On the choice of share of Ni replaced by Au for a specified volume per atom in Fe3Ni5 (P2/m)

We determine the share of Ni replaced by Au for which the volume per atom of Fe3Ni5 (P2/m) comes to 13.31 Å³, within 0.20 Å³, by a sequence of calculations with LDA in VASP. At settings other than 0, 40, 60, 80 and 100 %, no runs could be done.

The calculation at 80 % serves as a starting point and gives 13.85 Å³. Being too high, the result calls for a change of setting whose direction is not yet known. The run at 60 % gives 12.95 Å³. No available setting meets the tolerance. The target of 13.31 Å³ lies between the results for the neighbouring settings 60 % and 80 %, of which 60 % comes closer, at 12.95 Å³. A straight line through the two results reaches the target near 68 %.